# Search over biaxial strain in the (10-10) plane for a target band gap of AlGa3O6 (R3)

The aim was to find the biaxial strain in the (10-10) plane at which the band gap of AlGa3O6 (R3) reached 3.05 eV, within 0.02 eV. This was determined by calculations with PBEsol in VASP. The calculations were restricted to -1.6, -0.8, 0, +0.8 and +1.6 %, and no other settings were available.

The first run, at -1.6 %, gave 3.45 eV. Because the opening run sat at an extreme of the range and its result exceeded the target, the search continued from the one side left open. Setting -0.8 % was tried next and yielded 3.38 eV. The last step had gone in the right direction but not far enough, so the next run was made further on, at 0 %. It gave 3.29 eV. A linear estimate put the target at approximately +2.13 %. The closest setting that could be used was +1.6 %, where the result was 3.05 eV. The run at +1.6 % gave 3.05 eV, which met the target of 3.05 eV, so the search concluded after four runs.